### Looking for the biaxial strain in the (001) plane that gives Al5GaP3N3 (Cm) the wanted minimum direct gap

This search looks for the biaxial strain in the (001) plane that brings the minimum direct gap of Al5GaP3N3 (Cm) to 1.748 eV (tolerance 0.004 eV). Calculations use PBE0@PBE in GPAW. The crystal structures were relaxed beforehand with PBEsol. The available settings are limited to -1, -0.5, 0, +0.5 and +1 %, and the answer must be sought among these.

We started at 0 % and got 1.719 eV. Too low so far. To see which direction helps, a second run at +0.5 %: 1.747 eV. This falls within the tolerance of the target, and the search ends after two runs.